Calculations with PBEsol in Quantum ESPRESSO are used to answer one question: at which biaxial strain in the (0001) plane does Li2TaNbO6 (R-3) reach a volume per atom of 10.82 Å³, within 0.03 Å³? Not every setting can be computed. The runs are limited to -2, -1, 0, +1 and +2 %.

A first calculation at 0 % gives 10.55 Å³. Here the result is too low. Since stretching a crystal usually gives it more volume, we can tell where to look rather than guess. The next run uses +1 %, and it yields 10.69 Å³.

A straight line through the last two runs reaches the target at about +1.9 %. The nearest available setting is +2 %, which gives 10.83 Å³. That is close enough to 10.82 Å³, and we can stop here.